For ZrHfSi2O8 (I-4m2) I look for the biaxial strain in the (001) plane that brings the mean nearest-neighbour distance to 1.7343 Å, give or take 0.0008 Å, using PBE in the unnamed code. I can only run the calculations at -0.8, 0, +0.8 and +1.6 %.

Run 1, at -0.8 %, gives 1.7177 Å. Stretching a crystal usually moves its atoms apart. With the current value too low, that points me to +0.8 %, and the run there gives 1.7286 Å. The linear estimate from the last two runs is about +1.64 %. Nearest setting available: +1.6 %. Result: 1.7340 Å. That is within the tolerance, so I stop here after three runs.